# Searching among crystals that contain silicon for a crystal with a chosen reflectance at 589 nm

The question here is which of 13 crystals that contain silicon has a reflectance at 589 nm of 16.1 %, within 1.0 %. The reflectance at 589 nm is calculated for one candidate at a time with PBEsol in VASP.

The following table gives the minimum direct gap of the candidates, taken from calculations made earlier.

| candidate | structure | minimum direct gap (eV) |
|---|---|---|
| SiGe6O8 | F-43m | 2.450 |
| SiO2 | P3_221 | 5.991 |
| CdSiAs2 | I-42d | 0.581 |
| MgCuAgSiSe4 | I-4 | 0.666 |
| ZnBeSi2As4 | I-42m | 0.614 |
| ZnCuAgSiSe4 | I-4 | 0.266 |
| ZnSiN2 | Pna2_1 | 3.610 |
| SiN2 | Pa-3 | 5.659 |
| SiGeO4 | I-4 | 4.804 |
| Zn2SiO4 | I-42d | 2.797 |
| CdCu2SiTe4 | Ama2 | 0.210 |
| Si2PN3 | P2_1 | 2.256 |
| SiC | zinc blende | 4.443 |

In earlier results for crystals that contain silicon, crystals whose minimum direct gap is larger mostly have a reflectance at 589 nm that is lower, which serves as a guide for the selection.

1. Beginning with CdCu2SiTe4, the workflow obtains a reflectance at 589 nm of 35.5 %.
2. Since the result lies above the target, a crystal with a larger minimum direct gap is taken next: ZnSiN2, at 3.610 eV, which gives 16.5 %.

The calculation for ZnSiN2 gives 16.5 %, which meets the target. In total, two runs were needed.